Goal: find the biaxial strain in the (0001) plane that brings the Debye temperature of SrGaGeH (P3m1) to 343.66 K within 0.90 K, using PBEsol calculations in Quantum ESPRESSO. For this check, calculations are possible at 0, +1, +2 and +3 % only, and I cannot add intermediate settings.

Starting point: +1 %, with a result of 350.34 K. This is above the target, but one run alone does not show the trend. The second run, at +3 %, gives 337.08 K. The straight line through the last two results meets the target at about +2.0 %. At +2 %, the closest setting, the result is 343.91 K. The result is within tolerance of the target, so no further runs are needed. Total: three runs.